MACE calculations with MACE-MPA-0 guide the search. The target is a volume per atom of 9.80 Å³ for Zn4CoO5 (Immm), within 0.02 Å³. We vary the share of Zn replaced by Mg. We restrict the search to the settings we can compute, which are 0, 25, 50, 75 and 100 %.

The search starts at 50 %, with a result of 10.00 Å³.

This is above the target. We do not yet know the direction, so a second run at 75 % follows. It yields 9.90 Å³.

We draw a straight line through the last two results. It hits the target near 100 %. We run at 100 %, the closest setting, and get 9.80 Å³.

We are within the tolerance now, and the search stops after three runs.